## Choice of strain along [1-100] under uniaxial stress for a target band gap of Ge5SnN8 (R-3m)

The aim is to find the strain along [1-100] under uniaxial stress at which the band gap of Ge5SnN8 (R-3m) reaches 1.047 eV, within 0.007 eV. Calculations with PBE in VASP are used. Results can be obtained for -1, 0, +1 and +2 %, but not for intermediate or other settings.

A first run at 0 % gives 1.029 eV.

This lies below the target. To find the direction, a second run is made at -1 %, which gives 1.046 eV. This is within tolerance of the target, 1.047 eV, and the search ends after two runs.